The task is to find, among 13 crystals that contain zinc, the one with a band gap of 3.3 eV within 0.2 eV. Calculations with r2SCAN in VASP treat the candidates one by one.

The table below lists the mean nearest-neighbour distance for each candidate, taken from earlier calculations.

| candidate | mean nearest-neighbour distance (Å) |
|---|---|
| ZnCd2HgS4 (Pc) | 2.4390 |
| Zr3TiZn8 (R3m) | 2.7043 |
| HfZn2SnO6 (R3) | 2.0015 |
| Y4Zn2CuIr (R-3m) | 2.9929 |
| CaZn3F8 (Pm-3m) | 2.1980 |
| MgZnO2 (Pmn2_1) | 1.9663 |
| ZnCr2S4 (spinel) | 2.3525 |
| ZnPbS2 (P4/mmm) | 2.7857 |
| ZnSe (zinc blende) | 2.4530 |
| ZnCdHg2Te4 (I-42m) | 2.7266 |
| Zn4AsPH2O10 (P1) | 1.5545 |
| MgHfZnSnO6 (R3) | 2.0137 |
| ZnHgS2 (P-4m2) | 2.4022 |

The search relies on a trend from earlier results for crystals that contain zinc: where the mean nearest-neighbour distance is larger, the band gap is mostly smaller. The first result, for ZnHgS2, is 0.9 eV. The result falls short of the target. The search moves to a smaller mean nearest-neighbour distance and takes MgZnO2 (1.9663 Å), which gives 2.4 eV. A linear estimate from the last two results places the target near a mean nearest-neighbour distance of 1.7048 Å. The closest candidate left is Zn4AsPH2O10, at 1.5545 Å, which yields 3.4 eV. The search ends here, after three runs, with this crystal as the answer.